We look for the biaxial strain in the (001) plane that brings the mean nearest-neighbour distance of BaSrZr2O6 (P4/mmm) to 2.2599 Å (tolerance 0.0010 Å), calculating with PBEsol in VASP 6.6.1. Settings available for runs: 0, +1, +2 and +3 %. Intermediate values are not covered.

Starting at 0 %, the result is 2.2430 Å.

Stretching a crystal usually moves its atoms apart. With the value so far too low, the search continues at +1 %, which yields 2.2517 Å.

A straight line through the two latest runs hits the target near +1.9 %, so the next run is at +2 %. It gives 2.2595 Å.

The result lies within the tolerance, and the search ends after three runs.